The task is to determine the thickness of a film with (110) faces that brings the ionisation energy of InP (zinc blende) to 5.169 eV, allowing a deviation of 0.002 eV. Each run is a PBEsol calculation in VASP. Consider only 4.2, 10.4, 16.6 and 22.9 Å, since runs at any other setting are not possible here.

At 4.2 Å, the calculation yields 5.376 eV. At the outermost setting the value is too high. The remaining candidates all lie on one side, and the next is 10.4 Å. This run gives 5.175 eV. The change was in the right direction but insufficient. Continuing to 22.9 Å gives 5.163 eV. The results at 10.4 Å and 22.9 Å bracket the target. A run at 16.6 Å follows and gives 5.170 eV. The result is within the tolerance of the target value, so no further run is needed. The search took four runs.

The runs described above are listed below in the order in which they were made.

| thickness (Å) | ionisation energy (eV) |
|---|---|
| 4.2 | 5.376 |
| 10.4 | 5.175 |
| 22.9 | 5.163 |
| 16.6 | 5.170 |